Among 12 silicon vacancies in crystals that contain carbon, one is to be found whose defect formation energy equals 1.426 eV within a tolerance of 0.200 eV. The candidates are calculated one after another, with PBEsol in the unnamed plane-wave code. The following values of the maximum shift of a host atom are available from earlier calculations.

```
candidate    crystal structure                                                                                defect  max. shift of a host atom (Å)
MoSiC2                    P3m1                                            Si vacancy (site 1 of 2), cell of 31 atoms                            0.2
Si4GeC                    P3m1                                  Si vacancy (next to 1 Ge and 3 Si), cell of 23 atoms                            0.4
Si4GeC3                   Amm2                                            Si vacancy (next to 4 C), cell of 47 atoms                            0.4
Si9GeC2                     Cm                                            Si vacancy (site 9 of 9), cell of 23 atoms                            0.8
Si3SnC4                   P3m1  Si vacancy (site 2 of 3), −1.5% biaxial strain in the (0001) plane, cell of 31 atoms                            0.3
Si4Ge3Sn4C5                 Pm                                            Si vacancy (site 2 of 4), cell of 31 atoms                            2.1
TiWSi3C5                  P3m1                                            Si vacancy (site 3 of 3), cell of 39 atoms                            0.2
Si5C3                     P3m1                                            Si vacancy (site 3 of 5), cell of 31 atoms                            0.4
Si4GeC2                    R3m                                            Si vacancy (site 7 of 8), cell of 41 atoms                            1.7
Si4Ge3SnC2                  Cm                                            Si vacancy (site 3 of 4), cell of 29 atoms                            0.5
Nb2WSi3C6                 P3m1                                            Si vacancy (site 1 of 3), cell of 47 atoms                            0.3
Si9C                       R3m                                            Si vacancy (site 3 of 9), cell of 39 atoms                            0.5
```

Earlier results for silicon vacancies in crystals that contain carbon show a tendency for a larger maximum shift of a host atom to go with a lower defect formation energy, and this tendency guides the search.

The search is begun with the Si vacancy in TiWSi3C5, for which 5.310 eV is obtained. As the result is too high, the Si vacancy in Si9GeC2 is taken next, its maximum shift of a host atom of 0.8 Å being larger. The calculation gives 2.035 eV. Since the result exceeds the target, the next candidate should have a larger maximum shift of a host atom. The Si vacancy in Si4GeC2 is chosen (1.7 Å), and 1.414 eV is obtained. The crystal sought has thus been found, after three runs.